For Re (hcp), the question is which biaxial strain in the (10-10) plane gives a maximum zone-centre phonon frequency without LO shift of 243.93 cm⁻¹, with a tolerance of 2.00 cm⁻¹. The runs use EAM in LAMMPS. Calculations are available only at -3, -1.5, 0, +1.5 and +3 %.

The calculation at 0 %, the first in the series, gives 249.21 cm⁻¹. That is too high. To find out which way the value moves, a second run is made at +3 %, and it gives 230.88 cm⁻¹. Drawing a straight line through the last two results puts the target near +0.9 %. The run is made at +1.5 %, the nearest available setting, and gives 240.52 cm⁻¹. Neither 0 % nor +1.5 % gives a result within the tolerance, even though they are neighbours and the target of 243.93 cm⁻¹ lies between their results. The closer one is +1.5 %, at 240.52 cm⁻¹. A straight-line estimate puts the target at about +0.9 %.